The question was at which pressure the lattice parameter c of AlGaBN3 (P3m1) reaches 14.504 Å, to within 0.004 Å. I've tried to answer it with PET-MAD-S 1.6 calculations in UPET. Bear in mind that the only settings available for runs are 0, 1.5, 3, 4.5 and 6 GPa.

To begin with I did a run at 4.5 GPa and got 14.481 Å. Because pressure usually shortens the lattice parameters, a value that is too low tells you which side of the range to search. I therefore went to 1.5 GPa and got 14.525 Å. A linear estimate from the last two points puts the target at roughly 2.9 GPa, so the next run was at 3 GPa, the closest available setting, giving 14.503 Å. So 3 GPa does the job, giving 14.503 Å against the target of 14.504 Å, and it took three runs.